The search covers 8 sheets that contain iodine, with the aim of finding an ionisation energy of 6.15 eV (tolerance 0.02 eV). Candidates were calculated one after another with r2SCAN+rVV10 in VASP 6.6.1. The structures used in these calculations had previously been relaxed with r2SCAN+D3(BJ).

The band gap of each candidate, taken from earlier calculations, is listed below.

| candidate | form | band gap (eV) |
|---|---|---|
| MgZnI4 | single layer | 2.5 |
| LaIO | 2 layers | 3.8 |
| ThTe2I2 | 3 layers | 1.2 |
| InTeI | single layer | 1.6 |
| ZrIN | 2 layers | 1.7 |
| SbAsI6 | single layer | 2.3 |
| PbI2 | single layer | 2.9 |
| SnPbI6 | 2 layers | 1.1 |

Earlier results for sheets that contain iodine show that those with a larger band gap mostly have a higher ionisation energy. This trend guided the choice of candidates.

For ThTe2I2, the first candidate, the calculated ionisation energy is 5.63 eV.

The value lies below the target. MgZnI4, whose band gap is larger at 2.5 eV, was calculated next and gives 6.56 eV.

A straight line through the last two points reaches the target at a band gap of about 1.9 eV. Among the candidates not yet calculated, ZrIN (1.7 eV) is closest and yields 6.15 eV.

With this result within the tolerance, the search is complete. It required three runs.